**Biaxial strain in the (0001) plane needed for a chosen minimum direct gap in Al2O3 (R-3c)**

Which biaxial strain in the (0001) plane brings the minimum direct gap of Al2O3 (R-3c) to 5.521 eV? We accept results within 0.030 eV. Each run is done with FLEUR at the PBEsol level. The list of possible settings is fixed: -0.8, 0, +0.8 and +1.6 %. Runs at other settings are not possible.

Starting point: 0 %. This gives 5.989 eV.
We are above the target. With one point the direction is unclear, so the next run is at +0.8 %. It yields 5.746 eV.
From a linear estimate, the target lies at about +1.54 %. We pick +1.6 %, the nearest available setting, and get 5.505 eV.
This matches 5.521 eV within the tolerance. No further runs are needed.